The aim is the biaxial strain in the (0001) plane that brings the volume per atom of HfSi2GeO8 (P3) to 19.047 Å³, within 0.050 Å³. Calculations with PET-OMAD-S in UPET 0.3.1 answer this. The accessible settings are limited to -1.6, -0.8, 0, +0.8 and +1.6 %.

A first run at 0 % gives 18.753 Å³. As stretching a crystal usually gives it more volume and the result so far is too low, the search moves to +1.6 %, giving 19.274 Å³. A linear estimate from the last two runs puts the target at about +0.90 %. The nearest setting available is +0.8 %, which gives 19.013 Å³. This is within tolerance of the target, and the search ends.